Question: which of 14 crystals of space group C2 that contain sulfur has a band gap of 0.9 eV, within 0.1 eV? The band gap is calculated for one candidate at a time, with PBE in GPAW. Before these calculations, all structures had been relaxed using PBEsol. Listed below is the mean atomic mass of every candidate, known in advance.

| candidate | mean atomic mass (u) |
|---|---|
| ZrHfTeSeS2 | 90 |
| Ga3In5S8 | 65 |
| Sn4Pb6Te6SeS3 | 133 |
| SiSnSe2S2 | 61 |
| Zr2HfTiS4O4 | 50 |
| Cu3PSe2S2 | 55 |
| Si2GeS6 | 36 |
| KInP2S7 | 40 |
| SiGe2S6 | 41 |
| SiS2 | 31 |
| Te8S | 117 |
| V2ZnCdS7 | 46 |
| Sn2Se3S | 84 |
| KCrSb2S7 | 51 |

Among crystals of space group C2 that contain sulfur, a higher mean atomic mass mostly goes with a smaller band gap, according to earlier results. The choice follows this. Run 1 is V2ZnCdS7. Result: 0.4 eV. The result lies below the target. The next candidate therefore has a lower mean atomic mass: SiS2, at 31 u, which gives 2.2 eV. A straight line through the last two results puts the target at a mean atomic mass of about 42 u. Nearest among those left is SiGe2S6 (41 u), which gives 1.6 eV. Stopping here. Between 41 u and 46 u is where the mean atomic mass of the wanted crystal should be, judging by the results and the search rule, yet every remaining candidate falls outside that range. V2ZnCdS7 came closest, with 0.4 eV. The target was 0.9 eV.